# Reaching a target band gap in Zn5Se2S3 (Cm) through the strain along [001] under uniaxial stress

The task is to find the strain along [001] under uniaxial stress that gives Zn5Se2S3 (Cm) a band gap of 2.074 eV within 0.009 eV. Each run is an r2SCAN calculation in VASP 6.6.1. Runs are restricted to the following settings: 0, +1, +2 and +3 %.

Starting at +1 %, the result is 2.205 eV. That is too high, and one run does not show which way to go, so the second run is at 0 %. It gives 2.260 eV. Linearly, the last two runs point to about +3.4 %. The nearest setting is +3 %, and the calculation there gives 2.075 eV. That result is within the tolerance of the target, which ends the search.

Here are all the runs described above, in the order they were made:

```
strain (%)  band gap (eV)
1                   2.205
0                   2.260
3                   2.075
```